Question: at which share of S replaced by Se does the mean nearest-neighbour distance of CaS (rock salt) reach 2.818 Å, within 0.006 Å? Calculations with PBEsol in Quantum ESPRESSO answer it. Runs are possible only at 0, 25, 50, 75 and 100 %.

A run at 50 % opens the search with 2.875 Å.

That is too high. One run does not show which way to go, so a second run follows at 0 %. It gives 2.816 Å.

The result is close enough to the target of 2.818 Å. The search stops here.